**Searching among crystals of two elements for a chosen band gap**

Suppose we need a crystal with a band gap of 2.2 eV, within 0.2 eV, and we have 12 crystals of two elements to choose from. The band gap is calculated with HSE06 in VASP 6.6.1, one candidate at a time.

The following table lists the candidates together with their mean atomic mass, which is already known.

```
candidate	structure	mean atomic mass (u)
AlP	Imm2	29
HfO2	rutile	70
CdS	zinc blende	72
Mg2Ge	antifluorite	40
KBr	P6_3/mmc	60
InAs	rock salt	95
AlN	wurtzite	20
K2S	antifluorite	37
BeI2	CdI2 type	88
PbS	R3m	120
HgTe	zinc blende	164
SiO2	I-42d	20
```

We can let earlier results guide the search. Among crystals of two elements, those with a higher mean atomic mass have mostly shown a smaller band gap. Our first choice is HfO2. Its band gap turns out to be 5.6 eV. This is too high, so we next try a crystal with a higher mean atomic mass: PbS, whose mean atomic mass is 120 u. It gives 0.9 eV. From a linear estimate based on the last two results, the target lies at a mean atomic mass of about 106 u. Among those left, InAs is nearest (95 u) and gives 0.0 eV. The result for InAs has moved away from the target, against our rule of thumb, which shows that the mean atomic mass is not all that matters. We continue the search from here. Since the result is too low, the next candidate should have a lower mean atomic mass. CdS, at 72 u, gives 2.1 eV. Since this result falls within the tolerance, we have found the crystal that matches 2.2 eV, after four runs.